The question was which of 9 crystals that contain silicon has a density of 7.2 g/cm³, within 0.1 g/cm³. The density had to be calculated with r2SCAN+rVV10 in VASP for one candidate at a time. The known values of mean atomic mass for the candidates are these:

```
candidate    structure  mean atomic mass (u)
HfSiC2           P-4m2                 57.65
CoNiSi4         P4/mmm                 38.33
Ru4Si3Pb            R3                 86.97
Mg2SiSnO6           R3                 29.14
SiSnC2           P-4m2                 42.70
Si3Ge              R3m                 39.22
Si3GeSnC3         P3m1                 38.95
TaSi2         fluorite                 79.04
Ti3NbSi2Ge2       Pmmm                 54.74
```

In earlier results for crystals that contain silicon, the mean atomic masses and densities mostly rise together, a higher mean atomic mass going with a higher density. I used this when choosing among the candidates.

For Si3Ge, the first candidate, the result was 3.2 g/cm³. That is too low, so I took a crystal with a higher mean atomic mass next: TaSi2, with a mean atomic mass of 79.04 u. It gave 7.2 g/cm³. This is the crystal I was looking for, so the search ends here.